## A screen of crystals of four elements for a desired effective electron mass

Which of 11 crystals of four elements reaches an effective electron mass of 0.530 mₑ, within 0.020 mₑ? To answer this, the effective electron mass is calculated with PBE in VASP 6.6.1, one candidate after another.

Earlier calculations have already provided the band gap for every candidate, and these values are collected below.

```
candidate,structure,band gap (eV)
Sc4InB2N7,Cm,0.884
K2Na2GeSe4,Fddd,1.447
Ba2SrZr3O9,Pmm2,3.170
Cd3PbSe2S2,Pm,0.768
LuScIn2N4,Cm,1.103
Al3GaIn2As6,Cm,0.498
LuBe2N2Cl,P-6m2,0.978
GaTlTeSe,P4/mbm,0.619
Al5In2As5P2,R3m,0.762
Sr2ZrHfO6,P4/mbm,3.815
KNaH2S2,Pm,2.888
```

Earlier results for crystals of four elements show that those with a larger band gap mostly have a larger effective electron mass, and this trend guides the choice of candidates.

Starting with GaTlTeSe, the calculation gives an effective electron mass of 0.403 mₑ. Since this is too low, a crystal with a larger band gap is taken next: LuScIn2N4, with a band gap of 1.103 eV, which gives 0.139 mₑ. This result for LuScIn2N4 departs from the expected trend and moves away from the target, a sign that other factors besides the band gap play a part. The search is therefore continued. Because the value is below the target, KNaH2S2 is tried next, since its band gap of 2.888 eV is larger. It returns 0.387 mₑ. The result lies below the target, so the next candidate should have a larger band gap. This is Ba2SrZr3O9, whose band gap is 3.170 eV, and it yields 0.522 mₑ. The search therefore ends with this crystal, which matches the target of 0.530 mₑ after four runs.